### The share of Fe replaced by Cr at which Fe2CoO4 (spinel) reaches a target volume per atom

We ask at which share of Fe replaced by Cr the volume per atom of Fe2CoO4 (spinel) reaches 10.3 Å³, within 0.1 Å³. We answer this with PBE calculations in VASP. Calculations are available only at 0, 25, 50, 75 and 100 %.

At 50 %, the first calculation yields 10.1 Å³. This is below the target. We probe a second setting, 100 %, to find the trend. The result is 10.6 Å³. We draw a straight line through the last two results. It reaches the target at about 70 %. At 75 %, the nearest option, we obtain 10.3 Å³. This agrees with the target within the tolerance, and the search ends.